Calculations with LDA (CP2K) were run on one candidate after the other to find which of 16 crystals that contain phosphorus has a volume per atom of 25.199 Å³, with a tolerance of 0.600 Å³.

The mean atomic mass is already known for every candidate and is listed below.

| candidate | structure | mean atomic mass (u) |
|---|---|---|
| Ga2InAs2P | P3m1 | 73 |
| Al2AsP | P4/mmm | 40 |
| GaP | R-3m | 50 |
| GaB7PN7 | Imm2 | 17 |
| B4AsPN2 | R3m | 22 |
| SnSb2P2I2 | R3m | 97 |
| MoP | NiAs type | 63 |
| Ga3Sb2P | Imm2 | 81 |
| Al2InAs2P | I-4m2 | 58 |
| Al2GaInP4 | Cm | 45 |
| GaIn3P4 | Amm2 | 67 |
| AlGa2BP4 | Cm | 38 |
| Al3Ga2P5 | I-4m2 | 38 |
| AlP | P6_3/mmc | 29 |
| Al2GaInP4 | I-42m | 45 |
| Zn3P2 | P4_2/nmc | 52 |

In earlier results for crystals that contain phosphorus, a higher mean atomic mass usually came with a larger volume per atom. Candidates were selected with this in mind. To begin, GaIn3P4 is taken, giving a volume per atom of 23.560 Å³. Below target. Next is Ga3Sb2P, chosen for its higher mean atomic mass (81 u), with the result 24.814 Å³. This crystal is therefore the one sought, and the search ends here.